Tuning the density of K2WSnF12 (Cmmm) by biaxial strain in the (010) plane

Which biaxial strain in the (010) plane gives K2WSnF12 (Cmmm) a density of 4.17 g/cm³? The tolerance is 0.01 g/cm³. Runs with LDA in GPAW 26.7.0 settle this. Runs are available only at the following settings: -3.6, -2.4, -1.2 and 0 %.

At 0 % the result is 4.08 g/cm³. The value so far is too low. It is known that stretching a crystal usually lowers its density. The next setting is chosen on the side this points to. That setting is -2.4 %. It gives 4.26 g/cm³.

By a linear estimate, the target lies near -1.2 %. The next run uses -1.2 %, which is nearest. It gives 4.17 g/cm³. The tolerance is met. The search is complete after three runs.